This search covers 9 crystals that contain scandium. The aim is a formation energy of −3.349 eV/atom, within 0.100 eV/atom, calculated with r2SCAN in VASP, one crystal after another.

Earlier calculations supply the mean nearest-neighbour distance of the candidates. They appear in the following table.

| candidate | structure | mean nearest-neighbour distance (Å) |
|---|---|---|
| Sc2AlBiO6 | R3 | 2.00 |
| ScAlBiN3 | P3m1 | 2.23 |
| KScNb2O6 | P4/mmm | 2.13 |
| LaScNb2O8 | I-4 | 1.95 |
| ScNbCS | R3m | 2.33 |
| Sc2Sn2O7 | Fd-3m | 2.08 |
| Y2ScGaO6 | R3 | 2.08 |
| Sc2AlIn3N6 | Fmmm | 2.19 |
| LuSc2AlO6 | P-6m2 | 2.01 |

For crystals that contain scandium, earlier results link a larger mean nearest-neighbour distance to a higher formation energy in most cases. That guides which candidate comes next. We start with KScNb2O6 and get −2.743 eV/atom. We need a lower value and turn to Sc2Sn2O7, with a smaller mean nearest-neighbour distance of 2.08 Å. It returns −2.686 eV/atom. The result for Sc2Sn2O7 moves away from the target, against the rule of thumb. So the mean nearest-neighbour distance is not all that counts, and we continue. Since the value is too high, we try Sc2AlBiO6, which has a smaller mean nearest-neighbour distance (2.00 Å). Result: −3.034 eV/atom. The result lies above the target. Next is LaScNb2O8, whose mean nearest-neighbour distance is smaller (1.95 Å), and it yields −3.384 eV/atom. That matches −3.349 eV/atom, and the search ends with this crystal after four runs.